Using VASP with r2SCAN, we search for the biaxial strain in the (010) plane that gives NaCuH2S2 (Pccm) a strain normal to the plane of −1.051 %, accepting any result within 0.100 % of this value. The setup permits computations at -1, -0.5, +0.5 and +1 %, and no further settings are included in the series.

A first calculation at +0.5 % gives a value of −0.528 %. As the current result is too high and a crystal that is stretched in a plane usually gets thinner across it, the search continues on the side this indicates, with +1 %. That run gives −1.027 %. Since this falls inside the tolerance, the search ends, after two runs in total.